This section describes a search for the pressure that brings the Debye temperature of Ir (fcc) to 476.79 K, with a tolerance of 1.00 K. All runs use PET-OMAD-S in UPET. The available settings are limited to 0, 4, 8 and 12 GPa, and no runs are possible at other values.

At 4 GPa, a value of 470.36 K is obtained in the first run.

With the value too low and the direction unknown, the next run is placed at 0 GPa, where 462.06 K is found.

From a linear estimate based on the last two results, the target is expected near 7.1 GPa. The closest setting that can be used is 8 GPa, where 476.49 K is obtained.

The target is thereby met within the tolerance, so no further runs are made.